To determine the biaxial strain in the (100) plane that gives Sc2GeTe3Se (Imm2) a minimum direct gap of 1.366 eV (within 0.020 eV), I performed calculations with HSE06 in the unnamed plane-wave code. The geometries come from an earlier relaxation with PBE. The available data are limited to the settings 0, +1.5, +3 and +4.5 %.

At 0 %, the starting point, the result is 1.023 eV. I began at one end of the range of settings, and the result there was too low. All remaining candidates lie on the opposite side, so the second run uses +1.5 %. It gives 1.122 eV. A linear estimate from the last two results places the target near +5.2 %. I therefore ran at +4.5 %, the closest setting available, which gives 1.366 eV. This lies within the tolerance of the target, so I end the search here, after three runs.